Goal: a band gap of 3.09 eV, within 0.20 eV. Candidates: 10 crystals of two elements. Method: HSE06 in VASP 6.6.1, one candidate per run. Before these calculations, the structures had been relaxed with r2SCAN.

Each candidate has a known mean atomic mass, as follows:

\begin{tabular}{lrr}
\hline
candidate & structure & mean atomic mass (u) \\
\hline
TiO2 & P3\_221 & 26.6 \\
SiGe9 & I-4m2 & 68.2 \\
NbC & WC type & 52.5 \\
WS3 & P6/mmm & 70.0 \\
AlRh & CsCl type & 64.9 \\
MgH2 & Pbcn & 8.8 \\
AsO2 & C2/c & 35.6 \\
CdO2 & Pa-3 & 48.1 \\
Mo3B2 & P4/mbm & 61.9 \\
InS & I4/mmm & 73.4 \\
\hline
\end{tabular}

We use a trend from earlier results. In crystals of two elements, the band gap is mostly smaller when the mean atomic mass is higher.

1. The search begins with MgH2, which gives 4.73 eV.
2. Since the result is too high, we choose a crystal with a higher mean atomic mass. This is TiO2, at 26.6 u. Its result is 5.04 eV.
3. The result for TiO2 moved away from the target. This goes against the rule of thumb. So mean atomic mass is not all that counts. The search goes on. Since the result is too high, we choose a crystal with a higher mean atomic mass. This is CdO2, at 48.1 u. Its result is 3.16 eV.

This crystal meets the target of 3.09 eV. The search ends after three runs.